This entry records the search for a crystal, among 13 crystals that contain calcium, with a minimum direct gap of 2.640 eV, within 0.100 eV. The minimum direct gap is calculated with WC in FLEUR MaX-R8.1, one candidate at a time. The structural parameters on which these values rest were obtained in an earlier relaxation with PBE. Each candidate is listed below with its previously known mean atomic mass.

```
candidate,mean atomic mass (u)
SrCaF4 (P4/mmm),33.95
CaTi2PbO6 (P4/mmm),43.90
CaZrO3 (I4/mcm),35.86
CaTiO3 (Amm2),27.19
Ca2SnO4 (Pbam),37.55
Ca2PI (R-3m),59.51
CaS (rock salt),36.07
BaCaTi2O6 (P4/mmm),36.91
CaH2 (Pnma),14.03
CaGaSiH (P3m1),34.72
BaCaYTaO6 (F-43m),54.33
CaO (rock salt),28.04
CaClF (P4/nmm),31.51
```

In earlier results for crystals that contain calcium, those with a higher mean atomic mass have, for the most part, a smaller minimum direct gap. The selection of candidates takes this into account.

CaO is taken as the starting candidate, and its minimum direct gap is found to be 3.948 eV. With the value too high, Ca2SnO4 is chosen next for its higher mean atomic mass of 37.55 u. The calculation returns 2.672 eV. With this result inside the tolerance, the crystal sought has been found after two runs.